For Te2C (Pbcn), the pressure is varied until the maximum zone-centre phonon frequency without LO shift comes to 1057.86 cm⁻¹, within 0.90 cm⁻¹. The calculations use rVV10 in the unnamed plane-wave code. The choice of setting is restricted to 0, 0.5, 1 and 2 GPa.

Starting at 0 GPa gives 1060.22 cm⁻¹. The value from the first run, taken at a range limit, exceeds the target. The search continues on the one open side with 1 GPa, which gives 1055.55 cm⁻¹. The last two results, joined by a straight line, reach the target at about 0.51 GPa. At 0.5 GPa, the nearest available setting, the result is 1058.07 cm⁻¹. This is within the tolerance, and the search ends after three runs.